Finding which of the crystals of space group Pm reach a wanted formation energy

The aim is to find which of 10 crystals of space group Pm has a formation energy of -1.43 eV/atom, within 0.05 eV/atom. The formation energy is calculated for one candidate at a time, with PBE+D3(BJ) in GPAW 26.7.0.

For each candidate, the mean nearest-neighbour distance is available from earlier calculations. The table that follows gives these values.

```
candidate     mean nearest-neighbour distance (Å)
TiReSe2S2                                   2.432
SbAsF6                                      1.881
InSb3Te5Se                                  2.954
LuVS6                                       2.276
AlB7P2N6                                    1.593
Bi2SbAsTe5Se                                2.950
Sb4TeSe3S2                                  2.767
WMo3Se5S3                                   2.452
TaWMo2Te8                                   2.741
Re2Mo2Se3S5                                 2.422
```

For crystals of space group Pm, earlier results link mean nearest-neighbour distance and formation energy. Those with a larger mean nearest-neighbour distance mostly have a higher formation energy. This relation guides the choice.

Re2Mo2Se3S5 is calculated first. The result is -0.60 eV/atom. Since the result lies above the target, a crystal with a smaller mean nearest-neighbour distance is taken next: SbAsF6, at 1.881 Å, which gives -2.21 eV/atom. Line through the last two results: mean nearest-neighbour distance ≈ 2.143 Å. Nearest candidate left is LuVS6 at 2.276 Å. It gives -0.98 eV/atom. The three runs did not yield a crystal that meets the target of -1.43 eV/atom. On the basis of the results and the search rule, such a crystal would have a mean nearest-neighbour distance between 1.881 Å and 2.276 Å. There is no remaining candidate in that range. The closest value obtained was -0.98 eV/atom, for LuVS6.